This brief looks among 11 films that contain carbon for one with an ionisation energy of 4.83 eV, with a tolerance of 0.06 eV. Runs use r2SCAN in the unnamed plane-wave code, one candidate at a time.

Earlier calculations give the band gap of each candidate:

| candidate | crystal structure | film | band gap (eV) |
|---|---|---|---|
| Zr2TaSiC4(11-20) | P3m1 | 6.8 Å | 0.22 |
| CsCSN(100) | Pnma | 8.2 Å | 4.76 |
| CdCN2(11-20) | R-3m | 12.3 Å | 2.54 |
| GeC(10-10) | wurtzite | 11.3 Å, H-capped | 2.95 |
| GeSn2C(100) | Pmn2_1 | 3.9 Å | 0.99 |
| In2CS(11-20) | R3m | 11.5 Å | 0.53 |
| SnGeSiC(11-20) | R3m | 7.5 Å | 0.34 |
| Ag2CO3(001) | P2_1/m | 9.8 Å | 1.40 |
| MgCN2(11-20) | P6_3/mmc | 6.5 Å | 3.88 |
| Si5C(100) | I-4m2 | 3.6 Å, H-capped | 1.17 |
| TiSiC2(11-20) | P3m1 | 8.0 Å | 0.88 |

Within films that contain carbon, earlier results link a larger band gap to a higher ionisation energy in most cases. I let this steer the search.

1. First, TiSiC2(11-20): 4.21 eV.
2. Since the value falls short, I move to a larger band gap and choose Ag2CO3(001) (1.40 eV). The result is 6.40 eV.
3. The linear estimate from the last two runs is a band gap near 1.03 eV. The closest remaining candidate is GeSn2C(100), at 0.99 eV. It gives 4.80 eV.

This is the crystal I was looking for, so the search ends here.